## Finding the biaxial strain in the (001) plane that gives MgCu2 (cubic Laves) a chosen in-plane stress

Here the task is to find the biaxial strain in the (001) plane that brings the in-plane stress of MgCu2 (cubic Laves) to −1.268 GPa, with a tolerance of 0.300 GPa. The runs are done with PET-OMAD-S in UPET 0.3.1. The runs I have available cover -2, -1, +1 and +2 % and nothing in between.

At +1 % I obtain 1.303 GPa. The value so far is too high. Since more stretching needs more tensile stress, I move to −2 %, which gives −2.977 GPa.

A straight line through the last two runs reaches the target at about −0.8 %. The nearest setting available is −1 %, which gives −1.395 GPa. This is close enough to the target of −1.268 GPa, and the search ends after three runs.